The task: find, among 15 point defects in crystals that contain magnesium, a crystal whose substitution energy is 2.38 eV, within 0.20 eV. Each candidate gets its own PBE calculation in VASP.

The next table collects the distance to the site's neighbours for each candidate, as found in earlier calculations.

```
candidate,crystal structure,defect,mean distance to neighbours (Å)
Mg7Ti,P-6m2,"Li-doped, cell of 24 atoms",3.126
Mg6HgSn,P4/mmm,"Zn-doped, cell of 32 atoms",3.100
MgZnO2,Amm2,"Ga-doped, cell of 24 atoms",2.100
Mg3ZnO4,P4/mmm,"Cu-doped, cell of 32 atoms",2.146
MgSnBi2,R3m,"Ga-doped, cell of 28 atoms",2.860
MgAl2O4,R3m,"N-doped, cell of 28 atoms",1.992
Mg5ZnO6,C2/m,"N-doped, cell of 24 atoms",2.143
MgSiO3,R3c,"F-doped, cell of 40 atoms",2.099
Mg4Te2SeS,Pm,"P-doped, cell of 32 atoms",2.505
MgAlGaO4,R3m,"Si-doped, cell of 28 atoms",1.907
MgO,rock salt,"Sb-doped, cell of 54 atoms",2.305
Mg4SiGe,P4/mmm,"Li-doped, cell of 24 atoms",2.764
MgCdTe2,P-4m2,"S-doped, cell of 32 atoms",2.573
Mg4SiGeO8,Ima2,"Na-doped, cell of 28 atoms",2.222
Mg2ZnS3,Immm,"Cu-doped, cell of 30 atoms",2.571
```

The choice follows a trend seen in earlier results for point defects in crystals that contain magnesium. Those with a larger distance to the site's neighbours mostly have a lower substitution energy.

The first candidate is Sb-doped MgO. It gives 8.52 eV. Since the value lies above the target, we move to a larger distance to the site's neighbours and take Li-doped Mg7Ti, at 3.126 Å. It yields 0.09 eV. We fit a straight line to the last two results and read off a distance to the site's neighbours of about 2.903 Å. Next is Ga-doped MgSnBi2, whose distance to the site's neighbours of 2.860 Å is closest. It gives 0.24 eV. We need a higher value, so we choose P-doped Mg4Te2SeS, with a smaller distance to the site's neighbours of 2.505 Å. Its result is 2.58 eV. This is the crystal we are looking for, so the search stops here.